We search for the biaxial strain in the (0001) plane that brings the mean nearest-neighbour distance of Ge3Sn (R3m) to 2.5021 Å, within 0.0006 Å, using GFN1-xTB calculations in tblite. The available settings are limited to -1, -0.5, 0, +0.5 and +1 %.

The first run, at +1 %, gives 2.5137 Å.

The value so far is too high. Since stretching a crystal usually moves its atoms apart, the next setting is +0.5 %, which gives 2.5107 Å.

A linear estimate from the last two runs gives about -0.93 %. The closest setting available is -1 %, which yields 2.5024 Å.

With the target of 2.5021 Å met within tolerance, no further run is needed. The search took three runs.